Our aim was to identify, among 11 crystals that contain sulfur, a crystal with a maximum zone-centre phonon frequency without LO shift of 323 cm⁻¹ to within 4 cm⁻¹. Each candidate's maximum zone-centre phonon frequency without LO shift was calculated in turn with PET-OMat-S in UPET 0.3.1. We started from the known mean atomic mass of all candidates, given in the table below.

| candidate | structure | mean atomic mass (u) |
|---|---|---|
| Zn5SeS4 | R3m | 53 |
| Mg4Hg2SeS5 | P3m1 | 61 |
| BaCa2S3 | P-3m1 | 52 |
| Cu5Se2S3 | R3m | 57 |
| Be4CdTeS4 | R3m | 40 |
| Mg5Se3S2 | I-4m2 | 42 |
| Mn2HgS3 | Imm2 | 68 |
| Mg6TeS5 | P3m1 | 36 |
| HfSnS4 | I4_1/a | 71 |
| Y2MgSnS6 | P-6m2 | 51 |
| Ge4SnTe2S3 | I4mm | 76 |

The selection was guided by the trend seen earlier for crystals that contain sulfur, in which a higher mean atomic mass mostly comes with a lower maximum zone-centre phonon frequency without LO shift. For Y2MgSnS6, the first candidate, the maximum zone-centre phonon frequency without LO shift turned out to be 371 cm⁻¹. That was higher than wanted, so the search continued with Cu5Se2S3, which has a higher mean atomic mass at 57 u. Its result was 300 cm⁻¹. A linear estimate from the latest two points places the target at a mean atomic mass of about 55 u, and Zn5SeS4, whose mean atomic mass of 53 u is closest among those left, gave 325 cm⁻¹. The search therefore stopped with this crystal as the one being looked for.